Our task is to find, among 16 crystals of space group Pmm2, a crystal whose mean nearest-neighbour distance is 2.210 Å, within 0.030 Å. Each candidate is calculated in turn with MACE-MPA-0, using MACE 0.3.16. We start from the mean atomic mass of the candidates, known in advance and given in the following table.

```
candidate	mean atomic mass (u)
Ba2ZrTiO6	51.0
IrRu3	123.9
Ti2Al6Co2NiCu	41.5
ZrHfTa2Si4	93.0
Al4As2PN	37.8
Ca2ScTaO6	40.2
MgZn2CdTe4	97.2
Zr2HfSiO8	43.1
LaTi2BiO6	54.0
TaNb5N6	60.8
Fe3CoNi5Pt3	92.1
Ta2WMoP4	95.7
ZnSnSbP	84.2
Ba2LaTlCu2O7	65.9
HfTiGe2O6	46.8
TaCo8NiW2	89.9
```

To choose the next candidate, we use a trend seen in earlier results for crystals of space group Pmm2: where the mean atomic mass is higher, the mean nearest-neighbour distance is mostly larger as well.

The search opens with MgZn2CdTe4. Its mean nearest-neighbour distance is 2.737 Å. This is too high, so we turn to a crystal with a lower mean atomic mass: HfTiGe2O6, whose mean atomic mass is 46.8 u. It gives 1.971 Å. A straight line through the last two results puts the target at a mean atomic mass of about 62.5 u. Among the crystals left, TaNb5N6 comes nearest, with 60.8 u, and it gives 2.225 Å. At 2.225 Å, TaNb5N6 meets the target of 2.210 Å. This ends the search after three runs.